One candidate at a time, the electron affinity of 14 films that contain selenium is calculated with LDA in SIESTA until one lies within 0.050 eV of 5.079 eV. Structures used here come from an earlier relaxation with PBE. For each candidate, the band gap is already known from earlier calculations:

| candidate | crystal structure | film | band gap (eV) |
|---|---|---|---|
| Zn3Cd2SeS4(11-20) | R3m | 8.0 Å | 2.063 |
| ZnHg2Te2Se(100) | I-4m2 | 6.7 Å | 1.014 |
| Cd2SeS(11-20) | P3m1 | 6.4 Å | 1.898 |
| Ga2Se3(010) | Cc | 6.0 Å | 1.370 |
| GeSe2(110) | I-42d | 6.4 Å | 1.421 |
| Mg3Se2S(11-20) | P3m1 | 6.2 Å | 2.588 |
| NaBiSe2(001) | Fd-3m | 15.1 Å | 1.321 |
| K2Au2GeSe4(010) | Fddd | 10.5 Å | 1.381 |
| Zn3Cd3TeSe3S2(10-10) | P31m | 12.6 Å | 1.534 |
| Ge4Se5S3(100) | C2 | 15.3 Å | 1.297 |
| Zn2SeS(11-20) | – | 8 Å, S at the surface | 2.278 |
| ZnSe(10-10) | wurtzite | 3.5 Å | 2.502 |
| ZnHg2SeS2(11-20) | P3m1 | 8.3 Å | 1.179 |
| AlInCu2Se4(11-20) | P-3m1 | 9.9 Å | 0.567 |

Earlier results for films that contain selenium show that those with a larger band gap mostly have a smaller electron affinity, and this guides the choice. A first calculation, for Ga2Se3(010), yields an electron affinity of 4.342 eV. With the result too low, AlInCu2Se4(11-20) is chosen for its smaller band gap of 0.567 eV. It yields 5.068 eV. Here the search stops, since this crystal meets the target within the tolerance.